Net spin moment per atom of films that contain iron: screening for a target value

One candidate at a time, optB86b-vdW calculations in VASP 6.6.1 are used to find which of 12 films that contain iron reaches a net spin moment per atom of 0.4 μB, to within 0.1 μB. Relaxation of the structures had been done with PBEsol in advance.

From earlier calculations, the density of states near the Fermi level is available for every candidate. These values are tabulated below.

| candidate | crystal structure | film | DOS within 0.2 eV of the Fermi level (states/eV per atom) |
|---|---|---|---|
| MnAl2FeGe2(100) | – | 8 Å, Fe at the surface | 0.629 |
| FeNi(110) | P4/mmm | 8.7 Å | 0.892 |
| AlFeCo2(010) | – | 8 Å, Al at the surface | 0.960 |
| Fe2B(101) | I4/mcm | 6.4 Å | 0.866 |
| MnFeCo2(010) | – | 8 Å, Mn at the surface | 1.044 |
| Fe3Ni(111) | Cu3Au type | 8.0 Å | 1.303 |
| FeCo2NiB2(110) | Fmm2 | 7.2 Å | 0.937 |
| FeCo(010) | Cmmm | 16.0 Å | 0.991 |
| Mn2Fe2Co(110) | C2/m | 11.1 Å | 1.478 |
| FeCo2Ru(010) | – | 8 Å, Ru at the surface | 1.361 |
| Fe2MoB4(001) | Immm | 6.3 Å | 0.596 |
| MnFeCoPt(110) | P4mm | 8.0 Å | 0.896 |

The selection was guided by earlier results for films that contain iron, according to which those with a higher density of states near the Fermi level mostly have a larger net spin moment per atom.

First run, FeCo2NiB2(110): net spin moment per atom 0.7 μB. The value exceeds the target. A lower density of states near the Fermi level is chosen, that of Fe2B(101) (0.866 states/eV per atom), giving 1.3 μB. Contrary to expectation, Fe2B(101) lies further from the target. So the density of states near the Fermi level alone does not decide the outcome, and the search goes on. To bring the value down, Fe2MoB4(001) is calculated (density of states near the Fermi level 0.596 states/eV per atom, lower): 0.4 μB. This matches the target within the tolerance, and the search ends with this crystal.